**A crystal of the required formation energy among crystals that contain iron**

The exercise asked which of 11 crystals that contain iron had a formation energy of -2.4395 eV/atom, within 0.1000 eV/atom. The formation energy was calculated with PBE in VASP 6.6.1, one candidate at a time. Earlier calculations had given the mean nearest-neighbour distance for every candidate. These values are collected in the following table.

```json
[
  {"candidate": "FeNi2Pt (Pmm2)", "mean nearest-neighbour distance (Å)": 2.54},
  {"candidate": "FeSi2 (fluorite)", "mean nearest-neighbour distance (Å)": 2.33},
  {"candidate": "Mn2FeSn (Ama2)", "mean nearest-neighbour distance (Å)": 2.51},
  {"candidate": "BaCaNbFeO6 (F-43m)", "mean nearest-neighbour distance (Å)": 2.17},
  {"candidate": "Fe3CoNi2 (P4/mmm)", "mean nearest-neighbour distance (Å)": 2.52},
  {"candidate": "Fe14CoPd (Pm-3m)", "mean nearest-neighbour distance (Å)": 2.46},
  {"candidate": "Fe5Pt (Cmmm)", "mean nearest-neighbour distance (Å)": 2.48},
  {"candidate": "Na2LiFeF6 (P-3m1)", "mean nearest-neighbour distance (Å)": 2.05},
  {"candidate": "FeCo3Pt3Mo (Pmm2)", "mean nearest-neighbour distance (Å)": 2.61},
  {"candidate": "LaFeAsO (P4/nmm)", "mean nearest-neighbour distance (Å)": 2.35},
  {"candidate": "Fe3Co2 (C2/m)", "mean nearest-neighbour distance (Å)": 2.45}
]
```

Earlier data on crystals that contain iron showed a larger mean nearest-neighbour distance mostly paired with a higher formation energy. The next candidate was chosen with this in mind. The first candidate was FeSi2, whose formation energy came out as -0.2612 eV/atom. Since the last result was too high, a candidate with a smaller mean nearest-neighbour distance was taken. For Na2LiFeF6 (2.05 Å), -2.4809 eV/atom was obtained. This crystal fell within the tolerance, so the search was complete after two runs.